We want the pressure at which Al2GaAs2P (P3m1) has a change in volume per atom of −5.8 %, to within 0.3 %. To find it we run GFN1-xTB in tblite 0.8.0 at several settings. The setup allows runs at 1.5, 3, 4.5 and 6 GPa and at nothing in between.

We start at 1.5 GPa and get −2.1 %. Because the first run already used an extreme setting and its value was too high, the search can only move in one direction. We tried 3 GPa next, which gives −4.0 %.

The linear estimate from the two latest results is about 4.4 GPa. At 4.5 GPa, the nearest available setting, the result is −5.7 %. That is within the tolerance, so the search ends here.